Problem: determine the strain along [11-20] under uniaxial stress that gives ZnCd2Cl6 (P-3m1) a mean nearest-neighbour distance of 2.547 Å ± 0.003 Å. Method: r2SCAN+D3(BJ), as run in VASP 6.6.1. Calculations are available only at the following settings: 0, +1.5, +3 and +4.5 %.

At +4.5 %, the starting point, the result is 2.530 Å. Since the first run sat at the end of the available range and fell short of the target, the remaining candidates all lie on one side. +3 % is taken next and yields 2.548 Å. This meets the target of 2.547 Å within the tolerance. The search is complete. By interpolation, 2.547 Å itself corresponds to about +3.08 %.